**Adjusting biaxial strain in the (0001) plane to reach a chosen density for AlCuO2 (P6_3/mmc)**

For AlCuO2 (P6_3/mmc), at which biaxial strain in the (0001) plane does the density come to 5.18 g/cm³ within 0.02 g/cm³? This is settled by PET-OMat-S calculations in UPET 0.3.1. Only -3.6, -2.4, -1.2 and 0 % are on offer as run settings.

Starting at −1.2 %, the result is 5.09 g/cm³. Because stretching a crystal usually lowers its density, and the current value is too low, −3.6 % is the setting to try next. It gives 5.30 g/cm³. On a straight line through the last two results, the target would lie at about −2.2 %. The nearest setting to hand is −2.4 %. It gives 5.19 g/cm³. Inside the tolerance, so no further runs are needed. Three runs in all.